Which of the crystals of space group Pmm2 has the wanted band gap

Find which of 9 crystals of space group Pmm2 has a band gap within 0.060 eV of 1.242 eV. Each candidate is calculated in turn, using PBE+D3 in SIESTA. From earlier calculations, the volumes per atom of the candidates are as follows.

```
candidate    volume per atom (Å³)
Cs5Rb6NaO12                  23.7
Ba2Sr3CdO6                   17.8
CsRb3Na2O6                   20.6
AlGa3SbP3                    22.8
GaIn3Sb2AsP                  30.3
CsRb6Na5O12                  19.1
Mg3AsP                       22.9
AlGa3SbAs3                   25.0
Ga3InSb4                     31.2
```

Earlier results suggest that, for crystals of space group Pmm2, a larger volume per atom usually comes with a smaller band gap, so we choose accordingly.

We begin with AlGa3SbAs3, which gives 0.232 eV.

The value is too low. Moving to a smaller volume per atom, CsRb6Na5O12 (19.1 Å³) gives 1.494 eV.

The linear estimate for the volume per atom is about 20.3 Å³. The nearest candidate left is CsRb3Na2O6 (20.6 Å³), giving 1.185 eV.

That matches the target within the tolerance, and the search is complete after three runs.